## A target formation energy among crystals that contain tungsten

We want to find, among 15 crystals that contain tungsten, a crystal whose formation energy is −0.40 eV/atom, allowing 0.10 eV/atom. The formation energy is calculated for one candidate after another with r2SCAN in VASP 6.6.1. For each candidate the mean nearest-neighbour distance is known from earlier calculations, and the values are as follows.

```
candidate    structure  mean nearest-neighbour distance (Å)
AuW3             Fm-3m                                2.770
Ta3Nb3W2          Pmmm                                2.818
TaNbWP3             Cm                                2.490
WMo3O8            P2/m                                1.958
NbWCN             Pmm2                                2.209
VW2MoSi8          P2/m                                2.565
WMoSi2Ge2           Cm                                2.606
Mg3WO6             R-3                                1.946
Ti4TaW3C4           Cm                                2.101
Ti2WMoSe2S2       P3m1                                2.480
ZrWSn2Se4S4       C2/m                                2.539
TaWC2             C2/m                                2.166
TaAl6W          P4/mmm                                2.702
Ti2NbW3N6         P3m1                                2.165
NbWO4           Pmn2_1                                1.985
```

In earlier results for crystals that contain tungsten, the mean nearest-neighbour distance and the formation energy mostly rise together: a larger mean nearest-neighbour distance tends to come with a higher formation energy. This informs which candidate we take. We start with TaWC2, which gives −0.23 eV/atom. The result exceeds the target. Next comes Ti4TaW3C4, with a smaller mean nearest-neighbour distance of 2.101 Å, and it gives −0.50 eV/atom. This crystal satisfies the requirement, and we can stop after two runs.